**Identifying a crystal with the target substitution energy among potassium-doped crystals**

We search 8 potassium-doped crystals for a substitution energy of 2.2 eV, within 0.1 eV, with one MACE-MPA-0 calculation in MACE 0.3.16 per candidate.

The change in volume per atom of each candidate, known from earlier calculations, is listed below.

\begin{tabular}{lrrr}
\hline
candidate & crystal structure & defect & change in volume (\%) \\
\hline
La5Pb3 & P6\_3/mcm & K-doped, cell of 32 atoms & 1.198 \\
RbH & rock salt & K-doped, cell of 54 atoms & -0.644 \\
BaPtP & P2\_13 & K-doped, cell of 24 atoms & -0.355 \\
CsRbH2 & P4/mmm & K-doped, cell of 32 atoms & -2.093 \\
SrSc2O4 & Cmcm & K-doped, cell of 42 atoms & 0.861 \\
SrTiO3 & I4/mcm & K-doped, cell of 40 atoms & 5.895 \\
RbScCdN2 & P-4m2 & K-doped, cell of 30 atoms & -0.831 \\
SrTl & P4/mmm & K-doped, +2.4\% biaxial strain in the (001) plane, cell of 32 atoms & 0.301 \\
\hline
\end{tabular}

Since earlier results for potassium-doped crystals show that a larger change in volume per atom mostly goes with a higher substitution energy, the choice follows this trend. We start with K-doped SrTl, whose substitution energy comes out as 0.9 eV. This is too low, so a crystal with a larger change in volume per atom follows: K-doped La5Pb3 (1.198 %), which gives 1.2 eV. Since the result is too low, we turn to a larger change in volume per atom and take K-doped SrTiO3 (5.895 %). It gives 12.2 eV. The search stopped without a match. A change in volume per atom between 1.198 % and 5.895 % would be expected from the results and the guiding rule, but no candidate left to try falls in that range. The value closest to it was 1.2 eV, obtained for K-doped La5Pb3.